At what biaxial strain in the (001) plane does the minimum direct gap of SnSiO4 (Cmmm) reach 1.78 eV, within 0.02 eV? Calculations with PBEsol in FLEUR MaX-R8.1 are used to answer this. The available settings are limited to 0, +1, +2 and +3 %.

At +1 %, the first run yields 1.92 eV. This is too high, and one run does not show in which direction to go, so a second run is made at +3 %. It gives 1.64 eV. A linear estimate from the last two runs places the target near +2.0 %. The closest setting that can be run is +2 %, and it gives 1.77 eV. This run is within the tolerance, and the search concludes after three runs.

The following table collects every run described above, ordered as they were carried out.

```
strain (%)	minimum direct gap (eV)
1	1.92
3	1.64
2	1.77
```